# Locating a chosen shear modulus among crystals that contain nickel

Which of 12 crystals that contain nickel has a shear modulus of 63.8 GPa, within 1.0 GPa? To find out, the shear modulus is calculated with EAM in LAMMPS for one candidate at a time. For every candidate the mean nearest-neighbour distance is already known from earlier calculations. The table below collects these values.

| candidate | structure | mean nearest-neighbour distance (Å) |
|---|---|---|
| Fe2Ni5Pt | Pmmm | 2.49 |
| Ni3CuAg2 | P3m1 | 2.59 |
| Fe2Ni2PdPt3 | Cmmm | 2.60 |
| Fe2Ni3Au3 | P-4m2 | 2.62 |
| Ni2CuPt | P3m1 | 2.50 |
| NiPdPt | P3m1 | 2.60 |
| CoNiPt | P4/nmm | 2.50 |
| FeCo2Ni | P-6m2 | 2.51 |
| FeNi2Pd | P4/mmm | 2.59 |
| Co2NiPd | Cmmm | 2.58 |
| FeCoNi2 | Pmma | 2.51 |
| Co3Ni7PdPt | Pmmm | 2.49 |

Earlier results for crystals that contain nickel show that those with a larger mean nearest-neighbour distance mostly have a lower shear modulus. This trend guides the choice of candidates.

1. The first candidate is Ni3CuAg2, whose shear modulus comes out at 32.6 GPa.
2. Since the value falls short of the target, the search moves to Fe2Ni5Pt, whose mean nearest-neighbour distance of 2.49 Å is smaller. Its result is 63.2 GPa.

Since this falls within the tolerance, the search is complete and this crystal is the answer.